The task is to find the biaxial strain in its plane at which GaTe (single layer) has a band gap of 1.24 eV, within 0.02 eV. The runs use PBEsol in GPAW. Only the following settings are available: 0, +0.75, +1.5 and +3 %.

Start at 0 %. Result: 1.53 eV. A value that is too high at an end setting leaves one direction open. The search takes that direction. +1.5 % gives 1.43 eV. Not far enough yet. Continuing in the same direction, the run at +3 % gives 1.23 eV. This lies within the tolerance. The search ends.